Here we search for the biaxial strain in the (0001) plane that brings the mean nearest-neighbour distance of GaInS2 (P6_3mc) to 2.461 Å, to within 0.002 Å. Each trial is a calculation with PET-MAD-S 1.6+D3(BJ) in UPET 0.3.1. Only -1.5, 0, +1.5 and +3 % are available as settings for the runs, and any answer must be chosen from among them.

We begin with a first run at 0 %, which gives 2.432 Å. Since the result so far is too low and since stretching a crystal usually moves its atoms apart, the sensible next step is +1.5 %. Running it gives 2.447 Å.

If we draw a straight line through the two most recent results, it meets the target near +2.9 %. We therefore run at +3 %, the closest available setting, and get 2.462 Å. This is close enough to 2.461 Å to count as a match, so no further runs are needed. In total we made three runs.

Before moving on, let us collect the runs we have just described in one table, keeping the order in which they were done.

| strain (%) | mean nearest-neighbour distance (Å) |
|---|---|
| 0 | 2.432 |
| 1.5 | 2.447 |
| 3 | 2.462 |